## Adjustment of the Fermi velocity of Al2Sn (Immm) by variation of pressure

This section determines the pressure required for Al2Sn (Immm) to reach a Fermi velocity of 14.281 ×10⁵ m/s within 0.030 ×10⁵ m/s. All runs were performed in Quantum ESPRESSO at the PBE level. Runs can be carried out at 0, 1, 2, 3 and 4 GPa and at no other settings.

Starting at 0 GPa gave 13.917 ×10⁵ m/s. The first run was made at the extreme end of the available settings, and its result was too low. Only settings on one side therefore remain, and 2 GPa was taken next. It gave 14.219 ×10⁵ m/s. The change was in the right direction but insufficient, and 4 GPa was therefore tried next, yielding 14.473 ×10⁵ m/s. As the results at 2 GPa and 4 GPa fall on either side of the target, 3 GPa was calculated next and gave 14.353 ×10⁵ m/s. No setting meets the target. The target of 14.281 ×10⁵ m/s lies between the results for the neighbouring settings 2 GPa and 3 GPa, but neither is within the tolerance. The closest result, 14.219 ×10⁵ m/s, was obtained with 2 GPa. Linear interpolation between the two results reaches the target at about 2.5 GPa.